To find which of 11 crystals of space group R3m has an elastic constant C12 of 50.6 GPa within 3.0 GPa, calculations with PET-MAD-S 1.6+D3(BJ) in UPET were carried out candidate by candidate. For each candidate, the volume per atom is known from previous calculations and is shown in the table below.

```
candidate	volume per atom (Å³)
MgZn4Se2S3	21.1
ZnPbTeSe	31.8
CdHg4Te5	34.8
LuAgNF	14.5
YSc2InN4	12.3
YSc2GaN4	11.5
AlGaSbAs	25.4
YSc2AlN4	11.2
In8As5P3	27.0
Al2PN	14.7
Al5AsP4	20.7
```

In the search, use was made of the tendency, seen in earlier results for crystals of space group R3m, of a larger volume per atom to go mostly with a lower elastic constant C12.

1. First, AlGaSbAs was calculated, yielding an elastic constant C12 of 38.1 GPa.
2. As the value fell short of the target, MgZn4Se2S3, whose volume per atom is smaller at 21.1 Å³, was calculated next and gave 51.8 GPa.

Since the result corresponds to the target of 50.6 GPa, this crystal was taken as the one sought.